We ask at which share of In replaced by Al the effective electron mass of Ga3InN4 (P3m1) reaches 0.18 mₑ, within 0.01 mₑ, and answer with PBEsol calculations in VASP 6.6.1. Runs are available at 0, 33.3, 66.7 and 100 % and at no other setting.

The search begins at 33.3 %, which gives 0.15 mₑ. Too low so far. Lacking a direction from a single run, we calculate at 100 % and obtain 0.20 mₑ.

From the last two runs, a linear estimate puts the target at about 73 %. The run at 66.7 %, the nearest available setting, returns 0.18 mₑ. With this the search reaches 0.18 mₑ within the tolerance and stops.